**Finding a target volume per atom within crystals of space group Pm**

Among 11 crystals of space group Pm, we look for a volume per atom of 12.626 Å³, allowing a tolerance of 0.700 Å³. The volume per atom is computed with MACE-MPA-0+D3(BJ) in MACE 0.3.16, one candidate at a time. Each candidate's mean atomic mass is available beforehand and is shown below.

```
candidate    mean atomic mass (u)
Cd5HgS6                        80
W3MoTeSe3S4                    95
Ga3InAs3P                      72
Mg2ZnCd5O8                     50
HfSnSe2S2                      87
ScBiSb2Te6                    126
GaIn3P4                        67
BiSbTe2Se                     133
Mg3Zn4CdO8                     36
Sb2Te2Se                      116
W4Se3S5                        94
```

In crystals of space group Pm, as earlier results show, those with a higher mean atomic mass mostly also have a larger volume per atom. The search is directed accordingly.

We start with W4Se3S5, which gives 18.857 Å³.

Because this is too high, the search moves to GaIn3P4, a crystal with a lower mean atomic mass of 67 u. Its result is 24.432 Å³.

Against the expected trend, GaIn3P4 moves the result away from the target, which shows that the mean atomic mass is not all that counts. We continue the search. Since the result is too high, the next candidate should have a lower mean atomic mass. We choose Mg3Zn4CdO8, with 36 u, and obtain 12.504 Å³.

With this result, the crystal sought has been found, after three runs in total.